## Dependence of the mean nearest-neighbour distance of Ni3Si2Ge (P2_1/m) on biaxial strain in the (001) plane

At what biaxial strain in the (001) plane does the mean nearest-neighbour distance of Ni3Si2Ge (P2_1/m) come to 2.340 Å, within 0.001 Å? Calculations with PBEsol in VASP 6.6.1 answer this. Results are available solely for -1, 0, +1 and +2 %.

A first calculation at +2 % yields 2.352 Å.

The value so far is too high. Since stretching a crystal usually moves its atoms apart, the next run uses 0 %, which gives 2.340 Å.

The search ends at 0 %, where the value of 2.340 Å meets the target.